## Finding the thickness of a hydrogen-capped film with (111) faces at which Si (diamond) reaches a target ionisation energy

At which thickness of a hydrogen-capped film with (111) faces does the ionisation energy of Si (diamond) reach 4.91 eV, within 0.01 eV? This question is answered by calculations with PBEsol in SIESTA 5.4.2. Runs are available at 6.3, 9.4, 12.6 and 15.7 Å and at no other settings.

The run at 12.6 Å serves as a starting point and gives 4.75 eV. Too low so far. To find out which way the value moves, we try 15.7 Å and obtain 4.72 eV. The value moved away from the target. The search therefore turns to 6.3 Å, on the other side, which gives 4.91 eV. The result falls within the tolerance, and the search stops after three runs.